Target: a mean nearest-neighbour distance of 1.9897 Å for TiNbO4 (Pmn2_1), to within 0.0020 Å. Variable: biaxial strain in the (100) plane. Calculations: PBEsol, VASP. Calculations are available only at -2.4, -1.2, 0, +1.2 and +2.4 %.

At 0 %, the calculation yields 1.9713 Å.

It is known that stretching a crystal usually moves its atoms apart. As the value so far is too low, the search continued with +2.4 %. The result was 1.9892 Å.

The run at +2.4 % gives 1.9892 Å, which is within tolerance. The search is complete.